Determination of the strain along [0001] under uniaxial stress at which ZnBeS2 (P3m1) attains a prescribed elastic constant C13

The strain along [0001] under uniaxial stress at which the elastic constant C13 of ZnBeS2 (P3m1) attains 48.02 GPa, to within 0.70 GPa, is to be determined. For this purpose, calculations are carried out with PBEsol using Quantum ESPRESSO. The settings open to calculation are restricted to -2, -1, 0, +1 and +2 %.

The first run, at 0 %, gives 45.95 GPa.

This falls short of the target, but one run alone does not reveal how the value responds to the setting. A second run at -1 % gives 49.25 GPa.

No setting meets the tolerance. The settings -1 % and 0 % are neighbours, and their results enclose the target of 48.02 GPa without either coming close enough. Of the two, -1 % comes closest, giving 49.25 GPa. Interpolating linearly between them, the target would be reached at about -0.6 %.